A search for a target in-plane stress of SiGe (P-6m2) by adjusting the biaxial strain in the (10-10) plane

The question here is which biaxial strain in the (10-10) plane brings the in-plane stress of SiGe (P-6m2) to 1.6 GPa within 0.3 GPa. It is answered with HSE06 calculations in VASP. The choice is limited to -1.5, -0.75, +0.75 and +1.5 %, because runs were possible only at these settings.

At +1.5 %, the first calculation gives 2.9 GPa. Up to this point the value was too high. It is known that more stretching needs more tensile stress, so the search moved to +0.75 % and obtained 1.5 GPa.

The result lies close enough to 1.6 GPa to count as a match, and the search stopped here. An interpolation between the runs gives about +0.804 % as the setting for exactly 1.6 GPa.